Using PBEsol in VASP, we search for the pressure that brings the volume per atom of TiNiSi (half-Heusler) to 13.6 Å³, accepting any result within 0.1 Å³. The available settings are 0, 5, 10 and 15 GPa, and any answer must come from this list.

At 0 GPa, the starting point, the result is 14.0 Å³. Our current value was too high. Physics helps here: pressure lowers the volume per atom. That fixes the side of the next setting, 5 GPa, and the run there gave 13.6 Å³. This result is inside the tolerance, so the search is complete.